For Sc2InN3 (Pmmm), the share of Sc replaced by Y is varied until the lattice parameter c comes to 9.968 Å within 0.050 Å. Method: PBEsol, program: VASP 6.6.1. Runs are possible only at the following settings: 0, 25, 50, 75 and 100 %.

The search begins at 100 %, which gives 10.116 Å. The first run was made at an end of the available range and gave a value that was too high, so only settings on one side remain. 50 % was run next and gave 9.822 Å. The linear estimate is about 75 %. Nearest setting: 75 %. Result: 10.053 Å. No available setting reaches 9.968 Å within the tolerance. The target falls between the results at 50 % and 75 %, two neighbouring settings. Of these, 75 % is closer, with 10.053 Å. A linear estimate between the two results places the target at about 66 %.

A record of all runs, in chronological order, is given below.

| share replaced (%) | c (Å) |
|---|---|
| 100 | 10.116 |
| 50 | 9.822 |
| 75 | 10.053 |